Calculations with PBE in Quantum ESPRESSO were used to locate the pressure at which the Fermi velocity of Ta (bcc) came to 6.086 ×10⁵ m/s, within 0.030 ×10⁵ m/s. Only the settings 0, 5, 10 and 20 GPa were available for the calculations.

A first calculation was performed at 0 GPa and yielded 5.900 ×10⁵ m/s. With the first result too low at an end of the available range, all remaining candidates lay on a single side. 5 GPa was tried next and gave 6.078 ×10⁵ m/s. The target of 6.086 ×10⁵ m/s was thus met within the tolerance, and no further runs were made.